**Determination of the strain along [001] under uniaxial stress at which CsCdF3 (cubic perovskite) attains a specified density**

For CsCdF3 (cubic perovskite), runs with PBE+D3 in SIESTA 5.4.2 were used to locate the strain along [001] under uniaxial stress that gives a density of 5.346 g/cm³ ± 0.005 g/cm³. Results exist for the settings 0, +1.2, +2.4 and +3.6 % only. Intermediate settings were not computed.

At 0 %, the initial calculation yields 5.378 g/cm³. As stretching a crystal usually lowers its density, and the value obtained so far was too high, the search continued with +1.2 %. The result was 5.348 g/cm³. As the result falls within the tolerance, the search is complete.